### Search among point defects in crystals that contain cadmium for a target change in volume per atom

Among 11 point defects in crystals that contain cadmium, one with a change in volume per atom of −0.999 %, within 0.100 %, was sought. Each candidate was calculated in turn with AM05 in SIESTA.

The table below lists the distance to the site's neighbours of the candidates, taken from earlier calculations.

<table>
<tr><th>candidate</th><th>crystal structure</th><th>defect</th><th>mean distance to neighbours (Å)</th></tr>
<tr><td>CdO</td><td>rock salt</td><td>6.25% Cr</td><td>2.0506</td></tr>
<tr><td>Mg4CdAg5</td><td>P4/mmm</td><td>25% In</td><td>2.9575</td></tr>
<tr><td>ZnCd5Se6</td><td>R3</td><td>Al-doped, cell of 24 atoms</td><td>2.4715</td></tr>
<tr><td>Sr3CdF8</td><td>Pm-3m</td><td>Hg-doped, cell of 48 atoms</td><td>2.4517</td></tr>
<tr><td>CdAs2</td><td>I4_122</td><td>6.25% Bi</td><td>2.8377</td></tr>
<tr><td>ZnCd2Te3</td><td>P3m1</td><td>In-doped, cell of 24 atoms</td><td>2.9560</td></tr>
<tr><td>Li2CdPd</td><td>Heusler</td><td>25% In</td><td>2.7014</td></tr>
<tr><td>Li2ZnCdP2</td><td>R3m</td><td>Pd-doped, +2% biaxial strain in the (0001) plane, cell of 24 atoms</td><td>2.4951</td></tr>
<tr><td>CsCdF3</td><td>R-3m</td><td>Sr-doped, +3% biaxial strain in the (111) plane, cell of 40 atoms</td><td>3.0017</td></tr>
<tr><td>MgZn2CdO4</td><td>Pmm2</td><td>Ga-doped, −3% biaxial strain in the (100) plane, cell of 32 atoms</td><td>1.8859</td></tr>
<tr><td>CdS</td><td>I-4m2</td><td>Hg-doped, +2% biaxial strain in the (001) plane, cell of 32 atoms</td><td>2.5777</td></tr>
</table>

Candidates were chosen using a trend seen in earlier results for point defects in crystals that contain cadmium, where a larger distance to the site's neighbours mostly came with a larger change in volume per atom.

The first candidate was Hg-doped CdS, with a change in volume per atom of 0.141 %.

This was too high, so a crystal with a smaller distance to the site's neighbours came next: Hg-doped Sr3CdF8, with a distance to the site's neighbours of 2.4517 Å. It gave 0.457 %.

The result for Hg-doped Sr3CdF8 moved away from the target, against the rule of thumb, so the distance to the site's neighbours was not all that mattered. The search continued. To bring the value down, a smaller distance to the site's neighbours was needed. CdO with 6.25% Cr, with a distance to the site's neighbours of 2.0506 Å, came next and gave −0.997 %.

CdO with 6.25% Cr met the target with −0.997 %, after three runs.